The aim is to find which of 10 films that contain tin has a surface energy of 1.238 J/m², to within 0.030 J/m². The surface energy is calculated for one candidate at a time with MACE-MPA-0 in MACE 0.3.16.

Each candidate's mean nearest-neighbour distance is already known from earlier work and is given in the table below.

| candidate | crystal structure | film | mean nearest-neighbour distance (Å) |
|---|---|---|---|
| NiCu2Sn(001) | Cmcm | 6.5 Å | 2.61 |
| InNiAuSn(11-20) | P3m1 | 4.2 Å | 2.57 |
| Ge2SnO6(001) | C2/c | 5.3 Å | 1.80 |
| CeSn3(111) | Cu3Au type | 8.2 Å | 3.20 |
| Ni3Sn2Sb2(001) | C2/m | 15.3 Å | 2.60 |
| Li2SnN2(11-20) | P-3m1 | 6.5 Å | 2.08 |
| SnSb(100) | I-4m2 | 11.9 Å | 3.00 |
| SrSnS3(010) | Pnma | 7.7 Å | 2.52 |
| AuSnAs(100) | C2 | 16.7 Å | 2.60 |
| TaSnS2(11-20) | P6_3/mmc | 4.9 Å | 2.51 |

Earlier results for films that contain tin show that those with a larger mean nearest-neighbour distance mostly have a lower surface energy, which guides the choice of candidate. The first calculation, for CeSn3(111), gives a surface energy of 0.668 J/m². Too low, so TaSnS2(11-20) is chosen next for its smaller mean nearest-neighbour distance of 2.51 Å. Its result is 1.052 J/m². A linear estimate from the last two results points to a mean nearest-neighbour distance of roughly 2.18 Å. The closest remaining candidate is Li2SnN2(11-20), at 2.08 Å, which gives 1.220 J/m². With this result the crystal sought has been found, and the search ends.